**Searching crystals of space group Fm-3m for a wanted maximum zone-centre phonon frequency without LO shift**

The question was which of these 11 crystals of space group Fm-3m has a maximum zone-centre phonon frequency without LO shift of 1720.5 cm⁻¹, give or take 60.0 cm⁻¹. I ran the candidates one by one with PET-OMAD-S in UPET.

Here is the mean nearest-neighbour distance of each candidate from earlier calculations.

```json
[
  {"candidate": "K2TaAsO6", "mean nearest-neighbour distance (Å)": 2.0593},
  {"candidate": "Ba2ZnTeO6", "mean nearest-neighbour distance (Å)": 2.1856},
  {"candidate": "Rb2SnCl6", "mean nearest-neighbour distance (Å)": 2.6958},
  {"candidate": "LiW2O6", "mean nearest-neighbour distance (Å)": 2.0047},
  {"candidate": "Li2TlBiCl6", "mean nearest-neighbour distance (Å)": 2.9600},
  {"candidate": "Cs2InAgCl6", "mean nearest-neighbour distance (Å)": 2.7732},
  {"candidate": "Ag2SeBr6", "mean nearest-neighbour distance (Å)": 2.7413},
  {"candidate": "Sr2RuH6", "mean nearest-neighbour distance (Å)": 1.9248},
  {"candidate": "Cs2NaYF6", "mean nearest-neighbour distance (Å)": 2.3864},
  {"candidate": "Ba2RuH6", "mean nearest-neighbour distance (Å)": 1.9668},
  {"candidate": "Ba2LaSbS6", "mean nearest-neighbour distance (Å)": 2.7122}
]
```

I chose by mean nearest-neighbour distance. In earlier results for crystals of space group Fm-3m, crystals with a larger mean nearest-neighbour distance mostly have a lower maximum zone-centre phonon frequency without LO shift.

K2TaAsO6 came first, with a result of 839.2 cm⁻¹. That falls short. A crystal with a smaller mean nearest-neighbour distance should help, so I ran Sr2RuH6, whose mean nearest-neighbour distance is 1.9248 Å. It gave 1770.6 cm⁻¹. That matches 1720.5 cm⁻¹ within the tolerance. This is the one. It took two runs.